**Lattice parameter b of FeRuBi2O6 (C2/m) as a function of pressure**

At which pressure does FeRuBi2O6 (C2/m) reach a lattice parameter b of 5.4919 Å, within 0.0020 Å? This is determined by calculations with MACE-MPA-0 in MACE. Calculations are available only at 0, 1.5, 3 and 4.5 GPa.

A first calculation at 0 GPa gives 5.5409 Å.

3 GPa is chosen next. The value so far is too high, and pressure usually shortens the lattice parameters. The run with 3 GPa gives 5.5081 Å.

From the last two points, a straight line predicts the target at about 4.5 GPa. Running at 4.5 GPa, the nearest available value, gives 5.4920 Å.

This value meets the target within the tolerance, and the search is finished after three runs.

For reference, the complete list of runs follows, ordered by time of execution.

```
pressure (GPa)   b (Å)
0               5.5409
3               5.5081
4.5             5.4920
```